Matching a required minimum direct gap within crystals of space group Pnma

The task is to find, among 9 crystals of space group Pnma, one whose minimum direct gap equals 4.7 eV within 0.2 eV. Each candidate is calculated in turn with Quantum ESPRESSO at the PBE level.

The mean atomic mass of each candidate is already known and is listed below.

```
candidate  mean atomic mass (u)
SrF2                       41.9
Sc2PbTe4                  115.4
ScAlO3                     24.0
Sr2WO5                     54.9
ReP3                       69.8
SrI2                      113.8
BaCO3                      39.5
BaH2                       46.4
CdAl2O4                    32.9
```

Among crystals of space group Pnma, those with a higher mean atomic mass have mostly been found to have a smaller minimum direct gap. The choice is guided accordingly.

The search is begun with CdAl2O4, for which 2.4 eV is obtained. The value falls short of the target. Next, ScAlO3 is chosen for its lower mean atomic mass (24.0 u), and 4.7 eV is obtained. The crystal looked for is thus identified, its result matching the target of 4.7 eV.